Calculations with SevenNet-0 in SevenNet 0.13.0 are used to search 11 chromium-doped crystals for a substitution energy of 0.32 eV, within 0.04 eV. One candidate is calculated at a time.

The table below lists the change in volume per atom of each candidate, as known from earlier calculations.

| candidate | crystal structure | defect | change in volume (%) |
|---|---|---|---|
| Cu2ZnSnS4 | I-4 | Cr-doped, cell of 32 atoms | −2.098 |
| Sc2MnSe4 | I4_1/amd | Cr-doped, cell of 28 atoms | −0.015 |
| InMo3Se3 | P6_3/m | Cr-doped, cell of 28 atoms | −0.635 |
| FeCo2Ni | P4/mmm | Cr-doped, cell of 32 atoms | −0.129 |
| LaFeSi | P4/nmm | Cr-doped, cell of 24 atoms | 0.270 |
| BaAl9Fe2 | P6/mmm | Cr-doped, cell of 24 atoms | 1.455 |
| WSiC2 | P6_3mc | Cr-doped, cell of 32 atoms | −1.791 |
| V6FeNi | Pm-3 | Cr-doped, cell of 32 atoms | 0.385 |
| Nb3Sn | Pm-3n | Cr-doped, cell of 32 atoms | −0.666 |
| Ta | bcc | Cr-doped, cell of 32 atoms | −1.016 |
| NiSi2 | fluorite | Cr-doped, cell of 48 atoms | 0.333 |

For chromium-doped crystals, earlier results indicate that the substitution energy is mostly higher where the change in volume per atom is larger. This trend is used to select the next candidate.

1. Starting with Cr-doped Cu2ZnSnS4, the calculation yields a substitution energy of −0.20 eV.
2. Since the result falls short of the target, the next candidate should have a larger change in volume per atom. This is Cr-doped Ta (−1.016 %), which gives 0.32 eV.

The crystal sought has thus been found after two runs.